Which biaxial strain in the (0001) plane brings the maximum zone-centre phonon frequency without LO shift of Ga4C3 (R-3m) to 704 cm⁻¹ within 1 cm⁻¹? Runs with HSE06 in the unnamed plane-wave code answer this. Calculations exist for -1.6, -0.8, 0, +0.8 and +1.6 % and for no other settings.

The first run, at 0 %, gives 702 cm⁻¹. Below target. With only one run the direction is unclear, so we test +1.6 %, which gives 708 cm⁻¹. The linear estimate is about +0.53 %. We use +0.8 %, the nearest setting, and obtain 705 cm⁻¹. The result meets the tolerance. We stop here.